The goal is a film height of 3.202 Å for ZrVSe4 (single layer), with a tolerance of 0.006 Å. We vary the biaxial strain in its plane and calculate each case with PBE in VASP 6.6.1. The choice is restricted. Runs are possible at 0, +1.2, +2.4 and +3.6 %, and not at values in between.

We start at 0 %. The result is 3.246 Å. The first setting tried was the outermost one available. The value it produced was too high. Only one direction is left open. The next run uses +1.2 % and returns 3.206 Å. This meets the target of 3.202 Å within the tolerance. The search took two runs.